At which pressure does the band gap of ZnSn3O4 (P4mm) reach 1.15 eV, within 0.05 eV? I answer this with r2SCAN+rVV10 calculations in VASP. The settings I can compute are limited to 0, 1.5, 3, 4.5 and 6 GPa.

At 1.5 GPa, the result is 0.80 eV. That is too low, and one run does not show which way to go, so I try 0 GPa. It gives 1.13 eV. The value is close enough to 1.15 eV, so I end the search after two runs.